## Screening crystals that contain gallium for a given volume per atom

Target: a volume per atom of 25.42 Å³, within 0.60 Å³. Candidates: 11 crystals that contain gallium. Method: r2SCAN in the unnamed plane-wave code, one candidate per run.

Candidates, with their mean atomic mass as already known:

| candidate | structure | mean atomic mass (u) |
|---|---|---|
| AlGa2As2P | Pm | 57.9 |
| GaIn3N4 | P6_3mc | 58.8 |
| Ga2InSb2P | P3m1 | 88.1 |
| GdY3Ga4O12 | Pm | 44.7 |
| GaCuHg2Se4 | I-4 | 106.3 |
| ScGa2Cu3O6 | C2/m | 39.3 |
| AlGaAg2S4 | P3m1 | 55.1 |
| TiGaNi | P-62m | 58.8 |
| Ga3Fe | P4_2/mnm | 66.3 |
| ScGa2N3 | Imm2 | 37.7 |
| La2Ga5In5Ni | I-4m2 | 96.9 |

Earlier results for crystals that contain gallium show that those with a higher mean atomic mass mostly have a larger volume per atom. This guides the choice of candidates.

Run 1: La2Ga5In5Ni, with a volume per atom of 23.03 Å³. The result falls short of the target. Next comes GaCuHg2Se4, whose mean atomic mass is higher at 106.3 u. Result: 25.38 Å³. This matches 25.42 Å³ within the tolerance. The search ends here.